**Screening crystals that contain sulfur by density**

Among 10 crystals that contain sulfur, we seek one whose density is 5.434 g/cm³, to within 0.100 g/cm³. Runs in VASP 6.6.1 with PBE give the density candidate by candidate. For every candidate, the mean atomic mass is known in advance:

| candidate | structure | mean atomic mass (u) |
|---|---|---|
| Zn4Te2SeS | P4/mmm | 78.5 |
| Mg2Al3InS8 | R-3m | 35.8 |
| SnSO | P4/nmm | 55.6 |
| Si2SnS6 | C2 | 40.8 |
| K2VAgS4 | Fddd | 45.7 |
| ZnSiS3 | R3c | 37.9 |
| Hf3PtS8 | R-3m | 82.3 |
| LiTi2S4 | spinel | 33.0 |
| Bi2TeS2 | I4_1md | 121.9 |
| Li2Be2SiS | P4mm | 15.3 |

Earlier results for crystals that contain sulfur show a trend: the mean atomic masses and densities mostly rise together. This trend steers the choice of the next candidate.

We start with Zn4Te2SeS. Its density comes out as 6.126 g/cm³. The result exceeds the target. We move to a lower mean atomic mass and pick SnSO (55.6 u), which gives 5.478 g/cm³. That is within the tolerance, so this crystal is the one sought. The search stops here.